# Determination of the biaxial strain in the (100) plane yielding a specified density for Ni2PdPtSi4 (Pm)

For Ni2PdPtSi4 (Pm), the biaxial strain in the (100) plane that brings the density to 7.96 g/cm³ within 0.02 g/cm³ was sought through calculations with PBE in CP2K. The settings available for the runs are limited to -2, -1, 0, +1 and +2 %.

A first run was made at 0 % and gave 8.02 g/cm³. Because stretching a crystal usually lowers its density, a value that is too high indicates on which side the next setting should lie. Accordingly, +1 % was tried, with a result of 7.92 g/cm³. The search ended without a suitable setting. The target of 7.96 g/cm³ lies between the results for the neighbouring settings 0 % and +1 %, but neither is within the tolerance. The closer of the two is +1 %, with 7.92 g/cm³, and a straight line between the two results reaches the target at about +0.6 %.